The task is to find the thickness of a film with (001) faces that brings the minimum direct gap of Cs2Se (Pnma) to 1.478 eV, within 0.004 eV. Each run uses LDA in CP2K. Before these calculations, a relaxation with r2SCAN fixed the crystal structures. Runs are possible at 5.3, 10.7, 16 and 21.4 Å only.

Starting at 21.4 Å, the calculation gives 1.486 eV. The first result, from a setting at the end of the range, lies above the target. The remaining settings all lie on one side, and the search picks 10.7 Å from them. This run returns 1.448 eV. The target lies between the results at 10.7 Å and 21.4 Å, so the next run uses 16 Å, which lies between them. It gives 1.476 eV. This lies within the tolerance, so the search stops here.